## Effect of share of In replaced by Al on the lattice parameter a of YIn3N4 (R-3m)

Sought here is the share of In replaced by Al at which YIn3N4 (R-3m) attains a lattice parameter a of 3.286 Å, within 0.020 Å, as calculated with PW91 in SIESTA 5.4.2. Calculations can only be run at 0, 33.3, 50, 83.3 and 100 %.

Starting at 0 %, the calculation yields 3.409 Å.

Because the opening run already used the outermost setting and came out too high, the search could move in one direction only. The next run used 50 %, with the result 3.238 Å.

The last two runs, joined by a straight line, point to about 36 %. Taking the nearest setting, 33.3 %, gives 3.298 Å.

This lies within the tolerance, and the search ends here.